The search covers 15 crystals of space group P4/mmm, with the goal of a maximum zone-centre phonon frequency without LO shift of 631.72 cm⁻¹ within 30.00 cm⁻¹. One candidate at a time is calculated with PBEsol, run in VASP 6.6.1. Previous calculations supply the mean nearest-neighbour distance of all candidates, as shown in the table below.

```
candidate  mean nearest-neighbour distance (Å)
NbCo2Ir                                  2.609
LiAu2N                                   2.037
CoMo                                     2.599
TlPd5Se                                  2.613
SrAuO2                                   2.249
Sc2InBN4                                 1.841
Al3RhIr2                                 2.580
TiNiSi4                                  2.385
Ti3Cu2W                                  2.651
CuRu                                     2.530
CaTaNO2                                  2.153
BaZr2PbO6                                2.250
CdHgS2                                   2.718
TiAlRu2                                  2.605
KN3                                      1.623
```

Earlier results for crystals of space group P4/mmm show that those with a larger mean nearest-neighbour distance mostly have a lower maximum zone-centre phonon frequency without LO shift. This trend guides the choice of the next candidate.

For TiAlRu2, the first candidate, the result is 366.93 cm⁻¹. Since the last result is too low, TiNiSi4 is chosen next for its smaller mean nearest-neighbour distance of 2.385 Å. The calculation gives 395.32 cm⁻¹. As the result falls short of the target, we turn to a crystal with a smaller mean nearest-neighbour distance, namely SrAuO2 (2.249 Å), which yields 555.36 cm⁻¹. Joining the last two results with a straight line points to a mean nearest-neighbour distance of about 2.184 Å. Among those still untried, CaTaNO2 (2.153 Å) is nearest, and its result is 660.55 cm⁻¹. The result falls within the tolerance, so this crystal is the one sought, found after four runs.